The question is which of 9 crystals of two elements reaches an effective hole mass of 0.33 mₑ, within 0.02 mₑ. I compute the candidates one by one with WC in Elk. I used structures that had been relaxed beforehand with PBEsol. Earlier calculations provide the band gap for each candidate, as follows.

| candidate | structure | band gap (eV) |
|---|---|---|
| Li3P | P6_3/mmc | 0.6 |
| InP | zinc blende | 0.5 |
| CdSe | wurtzite | 0.5 |
| AlAs | zinc blende | 1.3 |
| TiO2 | fluorite | 1.1 |
| BAs | zinc blende | 1.1 |
| SiGe | zinc blende | 0.5 |
| SiGe | wurtzite | 0.3 |
| SrTe | rock salt | 1.6 |

My choice was guided by earlier results for crystals of two elements. In these, a larger band gap mostly comes with a larger effective hole mass. CdSe comes first, and its effective hole mass is 0.16 mₑ. That is too low, so I take a crystal with a larger band gap next: BAs, with 1.1 eV. It gives 0.23 mₑ. The result is too low. I move to a larger band gap and try AlAs (1.3 eV), which gives 0.23 mₑ. Since the value is below the target, I choose SrTe, whose band gap is larger at 1.6 eV. Its result is 0.33 mₑ. The search ends with SrTe, which gives 0.33 mₑ, after four runs.